Selection of a crystal by minimum direct gap among crystals of two elements

The task is to find which of 10 crystals of two elements has a minimum direct gap of 3.57 eV, within 0.20 eV. The minimum direct gap is calculated for one candidate at a time with PW91 in SIESTA. Values of formation energy for each candidate, from earlier calculations, are listed below.

<table>
<tr><th>candidate</th><th>formation energy (eV/atom)</th></tr>
<tr><td>Si7Ge5 (P3m1)</td><td>0.042</td></tr>
<tr><td>Mg3Sb2 (P-3m1)</td><td>−0.395</td></tr>
<tr><td>CO2 (P3_221)</td><td>−0.761</td></tr>
<tr><td>SiSn (zinc blende)</td><td>0.152</td></tr>
<tr><td>SnO2 (P3_221)</td><td>−1.276</td></tr>
<tr><td>CrSi2 (P6_422)</td><td>−0.277</td></tr>
<tr><td>SrH2 (Pnma)</td><td>−0.699</td></tr>
<tr><td>Si3N4 (P31c)</td><td>−1.218</td></tr>
<tr><td>MgSe (wurtzite)</td><td>−1.340</td></tr>
<tr><td>SiSn (P3m1)</td><td>0.131</td></tr>
</table>

Earlier results show that minimum direct gaps of crystals of two elements mostly fall as their formation energies rise. The choice of candidates follows this. The first candidate is CO2. Its minimum direct gap comes out as 6.12 eV. The result exceeds the target. The next candidate has a higher formation energy: SiSn (zinc blende) (0.152 eV/atom), which gives 0.33 eV. From a straight line through the two most recent results, the target lies at a formation energy of about −0.359 eV/atom. The next run is therefore Mg3Sb2 (formation energy −0.395 eV/atom), giving 1.06 eV. Too low. Moving to a lower formation energy, the next run is SrH2 (formation energy −0.699 eV/atom), with a result of 3.90 eV. The four runs completed do not yield the wanted crystal. Taken together with the search rule, they bound its formation energy between −0.699 eV/atom and −0.395 eV/atom. None of the candidates not yet computed has a formation energy in that interval, so the search stops here. The closest result was SrH2's, at 3.90 eV.